# Finding the biaxial strain in the (0001) plane that gives YAlO3 (R-3c) a chosen band gap

Using PBE0@PBE in GPAW, we look for the biaxial strain in the (0001) plane that brings the band gap of YAlO3 (R-3c) to 7.58 eV, within 0.01 eV. The crystal structures were relaxed beforehand with PBEsol, a different method from the one used for these calculations. Calculations are available at 0, +0.5, +1 and +1.5 % and at no other settings.

A first calculation at 0 % yields 7.77 eV.

The first run used a setting at one end of the range, and its value came out too high. Only settings on one side remain, so the next run uses +1 %. It gives 7.67 eV.

The last two runs define a straight line, which crosses the target at about +1.90 %. At +1.5 %, the nearest available setting, the result is 7.58 eV.

Since this is close enough to 7.58 eV, the search is complete.